### Density of YTaO4 (P2/c) as a function of biaxial strain in the (100) plane

Target: a density of 6.97 g/cm³ ± 0.03 g/cm³ for YTaO4 (P2/c), by adjusting the biaxial strain in the (100) plane. Calculations: MACE-MPA-0, MACE 0.3.16. Settings available for runs: -3, -1.5, 0, +1.5 and +3 %. Intermediate values are not covered.

A first run at -1.5 % yields 7.41 g/cm³.

So far the result is too high. It is known that stretching a crystal usually lowers its density, so 0 % is the next setting to try. It gives 7.26 g/cm³.

A linear estimate from the last two points puts the target near +2.9 %. We run at +3 %, the closest setting, and get 6.97 g/cm³.

This meets the target of 6.97 g/cm³ within tolerance, and the search ends after three runs in total.